This search looks for the biaxial strain in the (001) plane at which AlCuAgPt (Pmmm) reaches a Fermi velocity of 7.54 ×10⁵ m/s, within 0.02 ×10⁵ m/s. I ran the calculations with SCAN in VASP 6.6.1. I took the structures from an earlier relaxation at the PBEsol level. I can only run calculations at the following settings: -1, 0, +1 and +2 %.

The first run, at -1 %, gave 7.74 ×10⁵ m/s.

Because the first result was too high at the extreme setting, only one side of the range is left to search. I took 0 % next and obtained 7.55 ×10⁵ m/s. The result lies within the tolerance of the target, so no further runs are needed.